# Finding the biaxial strain in the (0001) plane that gives AlGa2As3 (P3m1) the wanted density

This entry tracks the search for the biaxial strain in the (0001) plane that brings the density of AlGa2As3 (P3m1) to 4.81 g/cm³, within 0.01 g/cm³, using PBEsol calculations in GPAW. Keep in mind that results exist only at -2.25, -1.5, -0.75 and 0 %.

Starting at 0 %, we get 4.71 g/cm³.

So far the result is too low. We know that stretching a crystal usually lowers its density, so the search moves to -1.5 %. That run gives 4.81 g/cm³.

This lands within the tolerance around the target of 4.81 g/cm³, so no further runs are needed.